We want to find the share of Si replaced by Ge that brings the Debye temperature of SiC (zinc blende) to 748 K, within 10 K. The Debye temperature is calculated with PBE, using GPAW. Calculations can be run only at the following settings: 0, 25, 50, 75 and 100 %.

The search begins at 25 %. The result is 986 K. The value is above the target. With only one run it is not yet clear which direction lowers it, so the next run is at 50 %, which gives 873 K.

The straight line through the last two points crosses the target at about 78 %. Running at 75 %, the closest available setting, gives 786 K. The result moved toward the target but did not reach it. Continuing in the same direction, the run at 100 % gives 718 K. Since 75 % and 100 % are adjacent settings and their results enclose 748 K without meeting the tolerance, no setting satisfies the search. The nearest result, 718 K, belongs to 100 %. Linear interpolation between the two results suggests about 89 % for 748 K.